**Setting the density of Al2Ni (C2/m) through adjustment of the biaxial strain in the (001) plane**

Using VASP with PBEsol, a series of runs is made to locate the biaxial strain in the (001) plane at which the density of Al2Ni (C2/m) matches 4.71 g/cm³ to within 0.01 g/cm³. It should be borne in mind that the workflow permits runs at -2.25, -1.5, -0.75 and 0 % alone.

Run one is made at -0.75 % and gives 4.76 g/cm³. The value so far is too high. Since stretching a crystal usually lowers its density, the next setting lies on the side this indicates, and 0 % gives 4.72 g/cm³. The result is within tolerance, which concludes the search.